In this example we had 13 crystals of four elements and wanted to find one with a transverse speed of sound of 1.943 km/s, within 0.040 km/s. We calculated the transverse speed of sound with Stillinger-Weber in LAMMPS, one candidate at a time.

For every candidate, the mean atomic mass was known in advance. It is given in the table below.

| candidate | mean atomic mass (u) |
|---|---|
| Zn3HgSeS3 (Pm) | 71 |
| Zn3CdSeS3 (Pm) | 60 |
| Zn6Cd2SeS7 (P3m1) | 58 |
| Zn4CdTe4Se (R3m) | 96 |
| Zn4TeSe2S (Amm2) | 72 |
| Zn4Hg2Te3Se3 (P3m1) | 107 |
| Cd4Te2SeS (Pm) | 102 |
| ZnCd2HgTe4 (P-4m2) | 125 |
| Zn2Cd4Te5S (P1) | 104 |
| Zn4CdHgS6 (Pm) | 64 |
| Zn4TeSe2S (Pmm2) | 72 |
| Zn3Cd5SeS7 (R3m) | 66 |
| CdHg4Te4S (Cm) | 146 |

Our choice was guided by earlier results for crystals of four elements. In those, a higher mean atomic mass had mostly come with a lower transverse speed of sound.

The first candidate was Zn4TeSe2S (Pmm2), and its transverse speed of sound came out as 2.625 km/s. Too high. We moved to a crystal with a higher mean atomic mass and chose Zn2Cd4Te5S, at 104 u. Its result was 1.979 km/s. The value lay within the tolerance, so this crystal was the one, and the search was complete after two runs.